At what biaxial strain in its plane does the electron affinity of SnSO4 (single layer) reach 3.698 eV, within 0.007 eV? Calculations with PBEsol in VASP 6.6.1 answer this question. The available runs are limited to -1, -0.5, 0, +0.5 and +1 %.

At 0 %, the calculation yields 3.623 eV. The first result is too low. A second run at +1 % is needed to see the trend, and it gives 3.546 eV. By a linear estimate, the target lies at about −0.97 %. The closest setting we can use is −1 %, which gives 3.694 eV. The target is reached at −1 %, where the value is 3.694 eV. This took three runs.